The task was to find, among 12 films that contain indium, one whose minimum direct gap was 2.1 eV within 0.1 eV. Candidates were calculated one at a time with LDA in the unnamed code.

From earlier calculations, the candidates had the following values of mean nearest-neighbour distance:

```
candidate,crystal structure,film,mean nearest-neighbour distance (Å)
In4Se3(110),Pnnm,9.3 Å,2.6982
AlInP2(11-20),R3m,4.0 Å,2.3501
ScInO3(0001),R-3,9.5 Å,2.0375
GaInSbAs(11-20),R3m,4.3 Å,2.4947
ScInCdO4(11-20),R3m,3.4 Å,2.0197
Y2ScInN4(11-20),R-3m,6.7 Å,2.1348
YSc2In2N5(010),Imm2,4.6 Å,2.2116
In2S3(11-20),R-3,12.9 Å,2.4770
InSb(110),zinc blende,13.7 Å,2.7827
InCuPI(11-20),R3m,10.3 Å,2.3495
Ga2In3As2P3(010),Imm2,8.1 Å,2.4306
In4As3N(11-20),R3m,8.1 Å,2.4056
```

The choice was guided by earlier results for films that contain indium: a larger mean nearest-neighbour distance mostly went with a smaller minimum direct gap. We started with Ga2In3As2P3(010), which gave 1.0 eV. Since the result was too low, we chose Y2ScInN4(11-20), with a smaller mean nearest-neighbour distance of 2.1348 Å. It gave 1.0 eV. Too low: the next choice was ScInCdO4(11-20), whose mean nearest-neighbour distance was smaller at 2.0197 Å. The result was 2.0 eV. With this result the crystal was identified, and the search was complete.